For TaNbN (P31m), we seek the share of Nb replaced by Zr at which the lattice parameter c equals 5.0024 Å within 0.0090 Å, using MACE-MPA-0 calculations in MACE. For reference, the available settings are 0, 33.3, 66.7 and 100 %, and no others.

At 100 %, the first calculation yields 5.1339 Å. A value above the target at the outermost setting leaves settings on one side only. The next, 66.7 %, yields 5.0652 Å. A linear estimate based on the two most recent runs points to about 36 %. Running at the nearest setting, 33.3 %, gives 5.0026 Å. That is close enough to the target of 5.0024 Å, and the search stops here.